# The volume per atom of SrIrPb2O6 (Fm-3m) as a function of pressure

The question taken up next concerns SrIrPb2O6 (Fm-3m): which pressure gives it a volume per atom of 14.328 Å³, to within 0.060 Å³? It is settled by calculations with PBEsol in VASP 6.6.1. Calculations are available at 0, 3, 6, 9 and 12 GPa and at no other settings.

The first run, at 12 GPa, gives 13.797 Å³.
With the current result too low, the next step follows from the fact that pressure lowers the volume per atom. That step is 6 GPa, and its value is 14.316 Å³.
Since this falls within the tolerance, the search is complete.